The question is which isotropic strain brings the volume per atom of TiSi2 (Fddd) to 14.3 Å³ within 0.1 Å³. I calculate this with r2SCAN in the unnamed plane-wave code. I can give results for -5.29, -2.69, 0, +0.86, +2.66 and +4.09 % only, since these are the settings at which runs are possible.

My first run is at +2.66 % and yields 15.1 Å³. The last result was too high. Since a stretched lattice has more volume per atom, the target lies toward -2.69 %, and that run gave 12.9 Å³. A straight line through the last two runs reaches the target at about +0.71 %. The nearest available setting is +0.86 %, which gives 14.3 Å³. This result is within the tolerance, which ends the search after three runs.